For Ta4AlC3 (P6_3/mmc), we search for the biaxial strain in the (0001) plane that gives a strain normal to the plane of 3.7 % within 0.3 %, calculating each setting with CHGNet 0.3.0 in the chgnet package. Keep in mind that calculations are available only at -2.4, -1.2, +1.2 and +2.4 %, so the answer has to be one of these settings.

A first run at +1.2 % gives -1.5 %. So far the result is too low. Recall that a crystal that is stretched in a plane usually gets thinner across it. Following that, we try -1.2 % next and obtain 1.8 %.

From the last two runs, a linear estimate gives roughly -2.6 %. The closest available choice is -2.4 %, where we find 3.6 %. This is within the tolerance, so the search stops here.